**Matching a target density of SrTiO3 (R-3) through adjustment of the biaxial strain in the (10-10) plane**

The question considered here is which biaxial strain in the (10-10) plane brings the density of SrTiO3 (R-3) to 4.692 g/cm³, to within 0.010 g/cm³. It is answered by calculations in the unnamed code with r2SCAN. Runs were possible at -1.5, 0, +1.5 and +3 % only, and the discussion below is confined to these settings.

A first run is made at 0 %, yielding 4.608 g/cm³. At −1.5 %, the calculation gives 4.693 g/cm³. This setting was selected because the preceding value was too low and because stretching a crystal usually lowers its density. With this result, the target of 4.692 g/cm³ is met within the tolerance, and the search concludes after two runs. Interpolation between the calculated points indicates that exactly 4.692 g/cm³ would correspond to a setting of about −1.48 %.